Search among crystals of four elements for a set transverse speed of sound

Among 13 crystals of four elements, one with a transverse speed of sound of 3.082 km/s (tolerance 0.080 km/s) is sought. The transverse speed of sound is calculated candidate by candidate using MACE-MPA-0 in MACE 0.3.16.

Previously calculated values of the mean nearest-neighbour distance are as follows for each candidate.

```
candidate    structure  mean nearest-neighbour distance (Å)
Sc2AlGa3N6          Pm                               2.1239
MgCd5Se3S3          Pm                               2.5743
MgHfAl2O6           R3                               1.9184
Al3CuP2Se2       P-4m2                               2.3948
La4ZrHf3O14       R-3m                               2.1659
Ta2NbAlCo8        C2/m                               2.4803
Ba2TaSnO6        Fm-3m                               2.2347
HfNbSi2O8        I-4m2                               1.7229
Ge2SnPbSe4      P4/mmm                               2.9625
ScTaGa2Ni2      Pmc2_1                               2.5083
GaNiPdAs        Pmn2_1                               2.4278
TaNbCr2O8         C222                               2.0007
Lu2TaNbO8           P2                               1.9800
```

The choice is guided by earlier results for crystals of four elements: in these, the transverse speed of sound is mostly lower where the mean nearest-neighbour distance is larger.

The first candidate is Sc2AlGa3N6, with a transverse speed of sound of 4.233 km/s. This is too high, so a crystal with a larger mean nearest-neighbour distance is tried next: MgCd5Se3S3, whose mean nearest-neighbour distance is 2.5743 Å. It gives 1.764 km/s. The last two results, joined by a straight line, reach the target at a mean nearest-neighbour distance of approximately 2.3339 Å. The next candidate is therefore Al3CuP2Se2 (2.3948 Å), giving 3.034 km/s. The search is complete after three runs, as this is the crystal sought.